Target: a minimum direct gap of 2.951 eV (tolerance 0.005 eV) for ZnBeS2 (P-4m2), to be reached by adjusting the strain along [001] under uniaxial stress. Method LDA (VWN), code FLEUR. The structures used here come from an earlier relaxation with PBEsol. Runs are possible at -3.6, -2.4, -1.2 and 0 % only.

At 0 %, the result is 3.013 eV. Because the first run sat at the edge of the range and its value was too high, the search can only move in one direction. -1.2 % is next and yields 2.979 eV. The last two results, joined by a straight line, reach the target at about -2.2 %. At -2.4 %, the nearest available setting, the result is 2.948 eV. This is within the tolerance, and the search ends after three runs.

The following table gives all runs in the order in which they were carried out.

| strain (%) | minimum direct gap (eV) |
|---|---|
| 0 | 3.013 |
| -1.2 | 2.979 |
| -2.4 | 2.948 |